Which of 15 crystals that contain tin has a shear modulus of 131.47 GPa, within 2.00 GPa? I calculate the shear modulus with MACE-MPA-0 in MACE, one candidate at a time. The mean nearest-neighbour distance of each candidate is known from earlier calculations and is listed below.

```
candidate      structure  mean nearest-neighbour distance (Å)
MgZnSnO4            Imma                                2.029
Fe3Cu3Sn2          P-6m2                                2.542
HgSnPb2Te4          P2/m                                3.164
Ba2Zr4SnPbO12       Amm2                                2.193
Ni4CuAuSn2          R-3m                                2.566
Si9Sn2C               P3                                2.233
Cu3AuSn4            C2/m                                2.637
Co7Ag2Sn3           P3m1                                2.526
Zr2SiSnO8          I-4m2                                1.863
Si5SnC2               Cm                                2.043
CdSnS3               R-3                                2.576
SnSO                Imma                                2.287
ZnCu2SnO4          P-3m1                                1.911
TiSi2SnO8             Pm                                1.860
CsSnI2Br          P4/mmm                                3.296
```

For crystals that contain tin, a larger mean nearest-neighbour distance has mostly gone with a lower shear modulus in earlier results, and this guided my choice.

Starting with CdSnS3, I obtain a shear modulus of 14.94 GPa.

That is too low, so I take a crystal with a smaller mean nearest-neighbour distance next: TiSi2SnO8, with 1.860 Å. It gives 132.57 GPa.

This is the crystal I was looking for.